## Choice of the pressure for a prescribed band gap of Ga2AsP (P3m1)

Calculations with r2SCAN (GPAW) are used to find the pressure that brings the band gap of Ga2AsP (P3m1) to 1.45 eV, within 0.01 eV. Calculations are available only at the following settings: 0, 1.5, 3 and 4.5 GPa.

An initial run at 0 GPa gives 1.29 eV. An extreme setting was tried first. Its result was too low, which leaves only the settings on one side of it. Of these, 3 GPa is run next and gives 1.41 eV. A straight line through the last two runs reaches the target at about 4.0 GPa. The nearest available setting, 4.5 GPa, gives 1.45 eV. This agrees with the target within the tolerance. The search ends after three runs.